Among 11 crystals that contain yttrium, one with a band gap of 2.7 eV is sought. The tolerance is 0.2 eV. Calculations use PBEsol in VASP and cover one candidate per run.

The following table gives the mean nearest-neighbour distance of the candidates. These values come from earlier calculations.

\begin{tabular}{lrr}
\hline
candidate & structure & mean nearest-neighbour distance (Å) \\
\hline
Y4Te2Se & R-3m & 2.9598 \\
YAsO4 & I4\_1/amd & 1.8052 \\
YAlO3 & R-3 & 1.9666 \\
LaYGa2O6 & R32 & 2.0347 \\
YAlAsP & R3m & 2.4767 \\
NaYAu5Ir5 & Cmm2 & 2.6666 \\
Cs2YCuCl6 & Fm-3m & 2.7452 \\
LaYMgO4 & I4mm & 2.0630 \\
YAlIn2N4 & I-4m2 & 2.1609 \\
LaYO3 & P-6m2 & 2.3217 \\
Y3AlGa2In2N8 & C222 & 2.1602 \\
\hline
\end{tabular}

Earlier results for crystals that contain yttrium show a trend. Those with a larger mean nearest-neighbour distance mostly have a smaller band gap. This guides the choice of candidates.

Run 1: YAlIn2N4. Result: 0.2 eV. The result falls short. The search moves to a smaller mean nearest-neighbour distance. The candidate is YAsO4, at 1.8052 Å. The result is 3.8 eV. The last two results define a straight line. It reaches the target near a mean nearest-neighbour distance of 1.9139 Å. YAlO3 is the nearest candidate left, at 1.9666 Å. It gives 4.7 eV. YAlO3 did not bring the result closer. The mean nearest-neighbour distance is only a rough guide. Since the value is too high, Y3AlGa2In2N8 follows. Its mean nearest-neighbour distance of 2.1602 Å is larger. The calculation gives 0.8 eV. The target should lie near a mean nearest-neighbour distance of 2.0659 Å, by a straight line through the last two results. LaYMgO4 has 2.0630 Å, the nearest value left. The calculation gives 2.7 eV. This crystal matches the target of 2.7 eV. The search is complete after five runs.